### Choosing among crystals of space group P-6m2 to match a set volume per atom

This page records a search among 10 crystals of space group P-6m2 for a volume per atom of 36.832 Å³, with a tolerance of 0.600 Å³. Each candidate is calculated in turn with rVV10 in the unnamed plane-wave code. For every candidate, the mean atomic mass is known in advance and is listed below.

```
candidate  mean atomic mass (u)
TiMo3Te8                 113.04
NbSbS4                    57.15
Ga2IN                     70.09
GeSnC2                    53.84
ScAl2B3N6                 17.95
Al3BN4                    18.47
ScB5N6                    15.25
HgPbSe2                  141.43
TaMoTe4                  131.22
B2AsN                     27.64
```

Earlier results for crystals of space group P-6m2 show that those with a higher mean atomic mass mostly have a larger volume per atom, which guides the choice. We start with NbSbS4, which gives 21.818 Å³. Since the value is too low, a crystal with a higher mean atomic mass comes next. That is HgPbSe2, at 141.43 u, and it yields 36.511 Å³. That makes this the crystal we were after, and the search is complete.